**Selection among crystals of space group P3m1 that contain hydrogen by minimum optical phonon frequency**

This section describes a search among 14 crystals of space group P3m1 that contain hydrogen for one whose minimum optical phonon frequency equals 113.5 cm⁻¹, within 3.0 cm⁻¹. Each candidate is calculated individually with PET-OMAD-S in UPET 0.3.1. Earlier calculations provide the bulk modulus for every candidate, as summarised in the following table.

| candidate | bulk modulus (GPa) |
|---|---|
| BaAlSiH | 49.06 |
| SrGaSiH | 52.15 |
| BaGaSiH | 49.28 |
| SrAlSnH | 41.97 |
| BaGaSnH | 39.57 |
| SrGaSnH | 41.98 |
| CaAlSiH | 55.18 |
| BaGaGeH | 45.49 |
| SrGaGeH | 48.96 |
| BaAlGeH | 46.94 |
| SrAlSiH | 52.12 |
| CaGaSiH | 55.86 |
| CaGaGeH | 53.95 |
| RbGaSbH | 26.65 |

In earlier results for crystals of space group P3m1 that contain hydrogen, those with a higher bulk modulus have mostly shown a higher minimum optical phonon frequency. The search makes use of this relation when selecting candidates. For BaGaSnH, the first crystal considered, the calculation gives 92.3 cm⁻¹. As the result is too low, a candidate with a higher bulk modulus is taken next. For BaAlGeH (46.94 GPa), the calculation gives 103.5 cm⁻¹. From the last two results, a linear estimate indicates a bulk modulus of approximately 53.52 GPa. The next candidate is therefore CaGaGeH (53.95 GPa), with the result 143.4 cm⁻¹. A straight line through the last two results places the target at a bulk modulus of about 48.70 GPa. Of the remaining candidates, SrGaGeH comes closest, at 48.96 GPa, and gives 112.6 cm⁻¹. The value agrees with the target of 113.5 cm⁻¹ within the tolerance, so this crystal is the one being looked for.